Target: a volume per atom of 11.248 Å³ for Mn2NiSnO6 (R3), within 0.030 Å³. The setting varied is biaxial strain in the (0001) plane, and the volume per atom is calculated with MACE-MPA-0 using MACE. Only the following settings can be checked: -1.5, 0, +1.5 and +3 %.

At 0 %, the starting point, the result is 11.062 Å³.
Current result: too low. It is known that stretching a crystal usually gives it more volume. That points to +1.5 %, which gives 11.235 Å³.
This lies within tolerance of the target of 11.248 Å³, and the search ends after two runs.